# Adjusting biaxial strain in the (100) plane to set the volume per atom of Sr2SnO4 (I4/mmm)

Calculations with PBE in CP2K were used to find the biaxial strain in the (100) plane at which the volume per atom of Sr2SnO4 (I4/mmm) came to 16.26 Å³, to within 0.05 Å³. Runs were available for -2.4, -1.2, 0, +1.2 and +2.4 %, and only for these.

Starting at 0 %, the calculation returned 15.68 Å³.

The result up to this point was too low, and stretching a crystal usually gives it more volume. The search accordingly moved to +2.4 %, where the value was 16.25 Å³. Since this met the target within the tolerance, the search was complete after two runs.